The aim was to find the share of Ni replaced by Pd for which the volume per atom of NiPtSi2 (Pm) equals 15.21 Å³ within 0.07 Å³. All runs used RPBE in SIESTA. Calculations are available only at the following settings: 0, 25, 50, 75 and 100 %.

The first run, at 50 %, gives 14.84 Å³. The value falls short of the target. To establish the direction of change, a second calculation was performed at 25 %, yielding 14.47 Å³. A linear estimate from the last two results places the target near 75 %. At the closest available setting, 75 %, we obtain 15.18 Å³. This agrees with the target of 15.21 Å³ within the tolerance, and the search ends after three runs.